**Screening of crystals of space group P3m1 that contain lead for a chosen elastic constant C13**

This search covers 11 crystals of space group P3m1 that contain lead. It looks for an elastic constant C13 of 29 GPa, within 1 GPa. Each run is a PET-OMAD-S calculation in UPET 0.3.1 for a single candidate.

Known values of the volume per atom from earlier calculations are listed for all candidates.

```
candidate    volume per atom (Å³)
SiSnPb2                      33.7
BePbSeS                      23.9
SiGe4Sn8Pb3                  31.7
Si2SnPb                      28.1
MgPbTeSe                     34.4
SiSn2Pb                      32.1
Sn2PbSe2S                    26.1
CaAl2SiPb                    23.6
Ge11Pb                       24.2
SiGePbC                      19.7
MgPb2SeS2                    23.8
```

Guide for the search: earlier results for crystals of space group P3m1 that contain lead. In these, the elastic constant C13 is mostly lower where the volume per atom is larger. The first calculation is for SiSnPb2. The result is 22 GPa. Since the value is too low, SiGe4Sn8Pb3 follows. Its volume per atom of 31.7 Å³ is smaller. The calculation gives 26 GPa. Too low. The next pick is Sn2PbSe2S, whose volume per atom is smaller, at 26.1 Å³. It gives 45 GPa. Since the value is too high, Si2SnPb follows. Its volume per atom of 28.1 Å³ is larger. The calculation gives 29 GPa. With 29 GPa, Si2SnPb matches the target of 29 GPa. No further candidates are calculated.